We want the pressure at which WMoO6 (P4mm) has a volume per atom of 14.181 Å³, give or take 0.030 Å³. The runs below use PBE in VASP 6.6.1. The choice is limited to 0, 1.5, 3 and 4.5 GPa, so any answer has to be one of those.

The run at 3 GPa is the starting point, and it yields 14.076 Å³. The value so far is too low. Since pressure lowers the volume per atom, the next setting to try is 1.5 GPa, and that gives 14.238 Å³. So the search finishes without a setting that works. The target 14.181 Å³ lies between the values for the adjacent settings 1.5 GPa and 3 GPa, and neither is within tolerance. 1.5 GPa is the nearer of the two at 14.238 Å³. Drawing a straight line between them gives an estimate of about 2.0 GPa.